We search 15 crystals of space group C2/m for one with a bulk modulus of 137.36 GPa within 7.00 GPa, calculating the bulk modulus with SevenNet-0+D3(BJ) in SevenNet for one candidate at a time. The following table gives the mean nearest-neighbour distance of each candidate as obtained in earlier calculations.

```json
[
  {"candidate": "BiSbTeSe2", "mean nearest-neighbour distance (Å)": 2.87},
  {"candidate": "CaCdCl4", "mean nearest-neighbour distance (Å)": 2.68},
  {"candidate": "YIn2Cu3O6", "mean nearest-neighbour distance (Å)": 1.93},
  {"candidate": "Bi2Sb2Te5Se", "mean nearest-neighbour distance (Å)": 3.03},
  {"candidate": "BaSi2O5", "mean nearest-neighbour distance (Å)": 1.82},
  {"candidate": "Y2ScAlO6", "mean nearest-neighbour distance (Å)": 1.99},
  {"candidate": "HfTi2SiO8", "mean nearest-neighbour distance (Å)": 1.87},
  {"candidate": "Sn3Se2S4", "mean nearest-neighbour distance (Å)": 2.61},
  {"candidate": "AlGaCu2O4", "mean nearest-neighbour distance (Å)": 1.89},
  {"candidate": "Sc3AlIn2N6", "mean nearest-neighbour distance (Å)": 2.18},
  {"candidate": "TaGaO4", "mean nearest-neighbour distance (Å)": 1.90},
  {"candidate": "Zn2GeSnO6", "mean nearest-neighbour distance (Å)": 1.93},
  {"candidate": "PtSn2S6", "mean nearest-neighbour distance (Å)": 2.47},
  {"candidate": "ZnSnO3", "mean nearest-neighbour distance (Å)": 1.99},
  {"candidate": "LaY5Nb2O14", "mean nearest-neighbour distance (Å)": 2.11}
]
```

For crystals of space group C2/m, earlier results link a larger mean nearest-neighbour distance to a lower bulk modulus in most cases, which directs the search.

The first candidate, HfTi2SiO8, gives 217.03 GPa. This is too high, so we turn to a crystal with a larger mean nearest-neighbour distance: PtSn2S6, with 2.47 Å, gives 33.67 GPa. The last two results place the target at a mean nearest-neighbour distance of about 2.13 Å on a straight line. Nearest among the remaining crystals is LaY5Nb2O14 (2.11 Å), which gave 137.49 GPa. This crystal meets the requirement, and no further candidates need checking.